## BaPb (Cmcm): setting the mean nearest-neighbour distance by varying the share of Ba replaced by Sr

The question is at which share of Ba replaced by Sr the mean nearest-neighbour distance of BaPb (Cmcm) reaches 3.36 Å, within 0.01 Å. This is answered by calculations with PET-OMat-S in UPET 0.3.1. Runs can only be performed at the following settings: 0, 25, 50, 75 and 100 %.

A first calculation was made at 50 %, giving 3.38 Å. Too high a value is obtained. To find the direction, a further run was made at 100 %, with a result of 3.32 Å.

A straight line through the last two runs reaches the target at about 67 %. The nearest available setting is 75 %, which gives 3.36 Å. This falls within the tolerance, so the search is complete after three runs.